We have 13 crystals that contain silicon. We look for one with a maximum zone-centre phonon frequency without LO shift of 333 cm⁻¹, within 20 cm⁻¹. Each candidate is calculated separately with GFN1-xTB, using tblite. Earlier calculations give the bulk modulus of each candidate. They are listed below.

```
candidate         bulk modulus (GPa)
Si4SnC5 (Cm)                     195
Si5SnC6 (C2)                     195
Si5Ge3Sn2 (Cm)                    78
CoSi2 (fluorite)                 174
SiGe3Sn2 (P3m1)                   64
Si3Sn (R-3m)                      82
Si3Sn13 (P3m1)                    63
HfSi5C6 (Pm)                     181
Si7GeSn2 (Imm2)                   78
Si5Sn3 (P-4m2)                    72
SiGe4Sn5 (R3m)                    61
SiGe (rock salt)                 110
TiSi5N8 (R-3m)                   238
```

What do earlier results tell us? For crystals that contain silicon, the maximum zone-centre phonon frequency without LO shift is mostly higher when the bulk modulus is higher. We pick candidates with this in mind.

We start with TiSi5N8. The result is 776 cm⁻¹. We are too high. A crystal with a lower bulk modulus should help. SiGe has 110 GPa and gives 167 cm⁻¹. The result lies below the target. So we turn to CoSi2, which has a higher bulk modulus of 174 GPa. Its value is 337 cm⁻¹. This is the crystal sought. We found it after three runs.